Biaxial strain in the (001) plane required for a target mean nearest-neighbour distance of Mg2SiSnN4 (I-4)

At which biaxial strain in the (001) plane does the mean nearest-neighbour distance of Mg2SiSnN4 (I-4) reach 1.8774 Å, within 0.0007 Å? Calculations with PBEsol in VASP 6.6.1 answer this. Calculations are available only at -2, -1, 0, +1 and +2 %.

A first run at 0 % yields 1.8849 Å. Because stretching a crystal usually moves its atoms apart, a value that is too high calls for a move to -2 %. That setting gives 1.8774 Å. This meets the target within the tolerance, and no further runs are needed.